**Target volume per atom in crystals that contain strontium**

We search 11 crystals that contain strontium for a volume per atom of 31.95 Å³, within 0.50 Å³. One candidate is calculated at a time, with PBE in Quantum ESPRESSO 7.5. The table lists the mean atomic mass of each candidate. These values are already known.

| candidate | mean atomic mass (u) |
|---|---|
| SrLi2MgP2O8 (P-3) | 23 |
| SrRuSe3 (cubic perovskite) | 85 |
| CsSrAl7Ge (P4mm) | 48 |
| Sr2SeO (R-3m) | 68 |
| Sr3FeWO7 (I4mm) | 51 |
| SrPb3 (Cu3Au type) | 177 |
| SrGeTeS6 (P312) | 53 |
| Sr2NiIrO6 (I4/m) | 52 |
| SrSnO3 (Imma) | 51 |
| Sr2TiSi2O8 (P4bm) | 31 |
| SrCaTiO4 (I4mm) | 34 |

The choice follows a trend seen in earlier results for crystals that contain strontium. When the mean atomic mass is higher, the volume per atom is mostly larger too.

1. Candidate 1 is SrCaTiO4, with a result of 13.30 Å³.
2. The result is below the target. Next is SrPb3, whose mean atomic mass is higher, at 177 u. It gives 32.27 Å³.

This crystal meets the target of 31.95 Å³. The search ends here.